Adjusting biaxial strain in the (100) plane to set the density of HfTi3N4 (P4/mmm)

The aim is to find the biaxial strain in the (100) plane at which the density of HfTi3N4 (P4/mmm) equals 7.519 g/cm³ to within 0.020 g/cm³. Calculations were performed with PBE in VASP. Within this data set, the setting takes the values -1.5, 0, +1.5 and +3 % only.

The search starts at 0 %, with a result of 7.669 g/cm³. The value obtained so far is too high, and stretching a crystal usually lowers its density. The search therefore moved to +1.5 %, where the result is 7.511 g/cm³. This meets the target within the tolerance, so the search terminates.